# Screening crystals of four elements for a target minimum direct gap

The aim is to identify which of 15 crystals of four elements has a minimum direct gap of 1.682 eV, within 0.060 eV. The minimum direct gap is calculated for one candidate at a time, using PBE+D3(BJ) in VASP.

The table below lists the previously calculated volume per atom for each of the candidates.

```
candidate,structure,volume per atom (Å³)
MgZn2Sn3O6,Pm,15.65
CaMgHN,I4_1md,12.99
RbBH8O7,P-1,9.89
GaPTe2S2,C2,28.23
Zr2SiGeO8,Pmm2,10.62
CuAuIBr,P3m1,25.68
Mg2Cd2TeS3,P3m1,25.82
ZrPtSe2S2,Pm,20.91
AlGaBN3,P6_3mc,13.38
ZrHf3SeS7,Cm,21.94
AlGa3B2N6,P-6m2,13.56
Al2Tl2Se3S,P3m1,26.20
Nb2PbAs2O9,I4/mmm,12.49
MgZnAsI,P3m1,28.46
HfPtSe2S2,Pm,20.95
```

The selection of candidates is guided by earlier results for crystals of four elements, in which a larger volume per atom mostly goes with a smaller minimum direct gap.

The search begins with Mg2Cd2TeS3. Its minimum direct gap is calculated to be 0.390 eV. This is too low, so a crystal with a smaller volume per atom is chosen next: AlGa3B2N6, with a volume per atom of 13.56 Å³. It gives 1.508 eV. A straight line through the last two results places the target at a volume per atom of about 11.65 Å³. Of the remaining candidates, Nb2PbAs2O9 comes closest, at 12.49 Å³, and gives 1.278 eV. The outcome for Nb2PbAs2O9 runs against the rule of thumb, as it moves away from the target. The volume per atom is therefore not a complete guide, and further candidates are considered. Being below the target, this result points to a crystal with a smaller volume per atom. RbBH8O7, whose volume per atom is 9.89 Å³, gives 3.885 eV. Since the result exceeds the target, the next candidate should have a larger volume per atom. Zr2SiGeO8, at 10.62 Å³, is selected and yields 1.678 eV. This crystal meets the criterion, and no further candidates need to be examined.